The maximum atomic spin moment of crystals that contain erbium and a search for a set value

Among 11 crystals that contain erbium, we search for a maximum atomic spin moment of 2.465 μB, with a tolerance of 0.010 μB. The maximum atomic spin moment is calculated for one candidate after another, with PBEsol in the unnamed plane-wave code. The following table gives the mean nearest-neighbour distance of every candidate, taken from earlier calculations.

| candidate | structure | mean nearest-neighbour distance (Å) |
|---|---|---|
| ErHf | WC type | 3.22 |
| ErYCu2 | Heusler | 2.95 |
| ErNb | WC type | 3.08 |
| ErZrC2 | R-3m | 2.37 |
| ErNbC2 | R-3m | 2.28 |
| LiErSe2 | R-3m | 2.79 |
| ErTa | WC type | 3.07 |
| Er2Si2O7 | C2/m | 1.74 |
| ErGa3 | Cu3Au type | 2.94 |
| CsErS4 | P4/nbm | 2.45 |
| ErMg | CsCl type | 3.29 |

Earlier results for crystals that contain erbium show a trend. Those with a larger mean nearest-neighbour distance mostly have a smaller maximum atomic spin moment. I used this to choose the next candidate.

Our first candidate is ErZrC2, with a calculated maximum atomic spin moment of 2.840 μB.

The result is above the target. The next candidate should have a larger mean nearest-neighbour distance. We choose ErMg, at 3.29 Å. It gives 2.421 μB.

We draw a straight line through the last two results. It meets the target at a mean nearest-neighbour distance of about 3.19 Å. The nearest remaining crystal is ErHf (3.22 Å). Its result is 2.465 μB.

That matches the target of 2.465 μB within the tolerance. The search ends with this crystal.